The goal here is to find the strain along [0001] under uniaxial stress at which FeNi5 (P-3m1) has a transverse strain of 0.6 %, within 0.1 %. We answer this with EAM, using LAMMPS. Calculations are available at -2.4, -1.2, +1.2 and +2.4 % and at no other settings.

The search begins with a run at -1.2 %, which gives 0.3 %.

We know that a crystal that is stretched in one direction usually shrinks across it. With the current value too low, this points to -2.4 % as the next setting, which gives 0.6 %. This is within the tolerance, so the search ends after two runs.